Searching hafnium vacancies for a target defect formation energy

The defect formation energy of 10 hafnium vacancies is not yet known. One with 3.027 eV, within 0.500 eV, is wanted. They are calculated one at a time with MACE-MPA-0 in MACE. The maximum shift of a host atom of each candidate is known from earlier calculations. The table lists it.

```
candidate,crystal structure,defect,max. shift of a host atom (Å)
CaHfAs2,R-3m,"Hf vacancy, −0.5% biaxial strain in the (0001) plane, cell of 27 atoms",0.084
HfSe2,–,"Hf vacancy, sheet, cell of 35 atoms",0.116
Hf5Ga3,P6_3/mcm,"Hf vacancy (15-fold site), cell of 31 atoms",0.082
ZrHf2TiO8,P-42m,"Hf vacancy, cell of 23 atoms",0.377
HfSO,P2_13,"Hf vacancy, cell of 23 atoms",0.218
ZrHf3N4,Cmmm,"Hf vacancy (site 1 of 2), cell of 31 atoms",0.098
Hf2SiSnO8,Imm2,"Hf vacancy (site 2 of 2), cell of 23 atoms",0.201
HfAu2,I4/mmm,"Hf vacancy, cell of 26 atoms",0.063
HfZn2SnO6,R3,"Hf vacancy, cell of 39 atoms",0.519
HfTiC2,R-3m,"Hf vacancy, cell of 27 atoms",0.098
```

Earlier results on hafnium vacancies give a trend. Where the maximum shift of a host atom is larger, the defect formation energy is mostly higher. The choice of candidate follows it.

1. First comes the Hf vacancy in ZrHf2TiO8, with a defect formation energy of 15.986 eV.
2. The result lies above the target. Next is the Hf vacancy in HfAu2, with a smaller maximum shift of a host atom of 0.063 Å. It gives 1.791 eV.
3. Joining the last two results with a straight line gives a target maximum shift of a host atom of about 0.090 Å. Next is the Hf vacancy in CaHfAs2, the closest left at 0.084 Å. It gives 5.019 eV.
4. That is too high. The next candidate has a smaller maximum shift of a host atom. It is the Hf vacancy in Hf5Ga3, at 0.082 Å, and it gives 2.371 eV.

After four runs, the search stops here. The wanted crystal should have a maximum shift of a host atom from 0.082 Å to 0.084 Å. This follows from the results so far and the search rule. No remaining candidate lies in that window. The closest result was for the Hf vacancy in Hf5Ga3, with 2.371 eV.